Among 15 crystals that contain rhodium, a crystal with a longitudinal speed of sound of 5.31 km/s, within 0.10 km/s, is sought. Candidates are calculated one after another with r2SCAN, using VASP.

The following table gives, for each candidate, the mean nearest-neighbour distance taken from earlier calculations.

| candidate | structure | mean nearest-neighbour distance (Å) |
|---|---|---|
| Al4RhRu3 | Im-3m | 2.5831 |
| Rh3Si2Se2 | R-3m | 2.4432 |
| FeRh | CsCl type | 2.5914 |
| VRh3 | Cu3Au type | 2.6721 |
| Al4Co2RhRu | I4/mmm | 2.5030 |
| Rh2Bi | antifluorite | 2.6694 |
| Au3Rh | Cu3Au type | 2.8623 |
| AuRh3 | Cu3Au type | 2.7482 |
| TaRh | P4/mmm | 2.7861 |
| ScRh | CsCl type | 2.7844 |
| Rh2Sb | antifluorite | 2.5958 |
| RhPb | P6/mmm | 2.7899 |
| Rh7W | Fm-3m | 2.7030 |
| Rh3Pb2Te2 | R-3m | 2.6984 |
| YRh3B | Pm-3m | 2.2624 |

The choice of the next candidate is guided by earlier results for crystals that contain rhodium, in which a larger mean nearest-neighbour distance is mostly accompanied by a lower longitudinal speed of sound.

The first candidate is Rh3Pb2Te2, with a calculated longitudinal speed of sound of 3.55 km/s.

This is below the target, so a crystal with a smaller mean nearest-neighbour distance is taken next. The choice is Rh3Si2Se2, whose mean nearest-neighbour distance is 2.4432 Å, and it gives 5.36 km/s.

The result matches the target of 5.31 km/s within the tolerance, so this crystal is the one sought, found after two runs.